For KTaO3 (cubic perovskite), the biaxial strain in the (001) plane giving a strain normal to the plane of 0.778 % within 0.070 % is located by calculations with r2SCAN in GPAW 26.7.0. Calculations are available only at the following settings: -2, -1, +1 and +2 %.

The first run, at +1 %, gives −0.341 %. It is known that a crystal that is stretched in a plane usually gets thinner across it. As the value was too low, the search moved to −2 %, and the result was 0.737 %. This is within the tolerance, and the search was stopped after two runs.